The biaxial strain in the (100) plane is sought at which the density of MgZnO2 (P-4m2) comes to 4.00 g/cm³ (tolerance 0.01 g/cm³). Method: CHGNet 0.3.0 in the chgnet package. Only the settings -2, -1, 0, +1 and +2 % are available for runs.

A first run at 0 % yields 4.09 g/cm³.

Stretching a crystal usually lowers its density. With the value too high, the search moves to +2 %, which gives 4.00 g/cm³. This lies within the tolerance. Done after two runs.